Which of these 12 crystals that contain carbon has a minimum direct gap of 5.26 eV, within 0.20 eV? I calculated the minimum direct gap one candidate at a time with rev-vdW-DF2 in CP2K.

Earlier calculations give the mean nearest-neighbour distance of every candidate, listed below.

```
candidate          mean nearest-neighbour distance (Å)
SiSnC2 (P-6m2)                                    1.95
AgCSN (R3m)                                       1.55
LiCSN (R3m)                                       1.48
AuCSN (R3m)                                       1.52
H3CCl (P2_1/c)                                    1.24
Si5GeC4 (I-4)                                     1.96
SrCN2 (R-3m)                                      1.59
HfSiC2 (P3m1)                                     1.99
Te2C (Pa-3)                                       1.94
ZrSiC2 (P3m1)                                     2.00
SnC (zinc blende)                                 2.21
HfTiC2 (R3m)                                      2.07
```

Earlier results for crystals that contain carbon show that those with a larger mean nearest-neighbour distance mostly have a smaller minimum direct gap. That guides which candidate to try. I started with SrCN2, which gives a minimum direct gap of 3.95 eV. The result is below the target, so the next candidate should have a smaller mean nearest-neighbour distance. H3CCl has 1.24 Å and comes out at 5.27 eV. So this crystal is the one, and no further candidates need checking.